This search looked for a density of 6.520 g/cm³, within 0.300 g/cm³, among 13 crystals of space group C2/m. The density was computed candidate by candidate with r2SCAN in the unnamed code. The table below gives the known mean atomic mass of every candidate.

```
candidate    mean atomic mass (u)
ZrTaC2                      74.05
InAg                       111.34
PbSbS2Br                    94.60
Cd4PbS5                     81.71
HgSn5Se6                   105.66
SiC                         20.05
Al8Mo3                      45.79
GaAlN2                      31.18
SnPb3                      185.08
ZnSn2Pb3Te6                140.83
Li2CO3                      12.31
Mg4HfSnO8                   37.32
CaMgCdO3                    37.46
```

Earlier results for crystals of space group C2/m showed that those with a higher mean atomic mass mostly had a higher density. This trend guided the choice of candidates.

Candidate 1, PbSbS2Br, gave a density of 5.407 g/cm³. Too low. A higher mean atomic mass was sought, and InAg, at 111.34 u, gave 8.838 g/cm³. From the last two points, a straight line gave about 100.03 u for the mean atomic mass at the target. HgSn5Se6, with 105.66 u, was nearest among those left and gave 6.596 g/cm³. This was the crystal sought, and the search for 6.520 g/cm³ ended after three runs.